Which pressure gives Ta2O5 (C2/c) a lattice parameter a of 12.739 Å? The tolerance is 0.006 Å. Runs with vdW-DF-cx in SIESTA settle this. The permitted settings are 0, 2, 4 and 6 GPa. Runs at other settings are not possible.

Run one is at 0 GPa. It gives 12.822 Å.

The value so far is too high. It is known that pressure usually shortens the lattice parameters. The next setting is chosen on the side this points to. That setting is 2 GPa. It gives 12.778 Å.

A linear estimate from the last two runs puts the target near 3.8 GPa. The run is made at 4 GPa, the closest setting. The result is 12.735 Å.

The tolerance is met. The search is complete after three runs.